## Search for the biaxial strain in the (001) plane that yields a target volume per atom in MgCdSn2O6 (Pmn2_1)

The biaxial strain in the (001) plane at which the volume per atom of MgCdSn2O6 (Pmn2_1) reaches 11.710 Å³, within 0.020 Å³, is determined from MACE-MPA-0 calculations performed with MACE. The search was confined to the discrete settings -1.5, -0.75, 0, +0.75 and +1.5 %.

The search is started at 0 %, where 11.929 Å³ is obtained. Because stretching a crystal usually gives it more volume and the current value was too high, -1.5 % was chosen for the next run, giving 11.723 Å³. With this value, the target of 11.710 Å³ is reached within the tolerance after two runs, and the search was stopped.